We look for the pressure that brings the mean nearest-neighbour distance of Cs2LiSbI6 (Fm-3m) to 2.92 Å, within 0.01 Å, calculating each setting with WC in SIESTA. The settings available for the runs are 0, 1.5, 3 and 6 GPa, and no others.

The first run, at 0 GPa, gives 3.14 Å.

Because pressure usually brings the atoms closer together and the current value is too high, the next setting to try is 1.5 GPa. This yields 3.06 Å.

A linear estimate based on the last two runs gives 4.1 GPa. Next is 3 GPa, the closest available setting, with a result of 3.00 Å.

A straight line through the last two runs reaches the target at about 5.0 GPa. The nearest available setting is 6 GPa, which gives 2.91 Å.

The result matches the target within the tolerance, so we stop here.